The minimum direct gap of Li4Nb4SO7 (Cm) depends on the biaxial strain in the (001) plane, and the task is to find the setting at which it equals 2.135 eV within 0.008 eV. All calculations use HSE06 in VASP. The crystal structures used here had been relaxed beforehand with r2SCAN. Only the settings 0, +0.75, +1.5 and +2.25 % are available for the runs.

At +0.75 %, the first run gives a value of 2.253 eV. The value lies above the target. Since one run alone does not indicate the direction to take, a second calculation is done at 0 %, which gives 2.288 eV. Since the last step led away from the target, the setting is moved to the opposite side, to +1.5 %, and gives 2.201 eV. Drawing a straight line through the last two runs places the target near +2.64 %. The closest setting that can be used is +2.25 %, and there the result is 2.134 eV. This result lies close enough to the target, so no further runs are needed.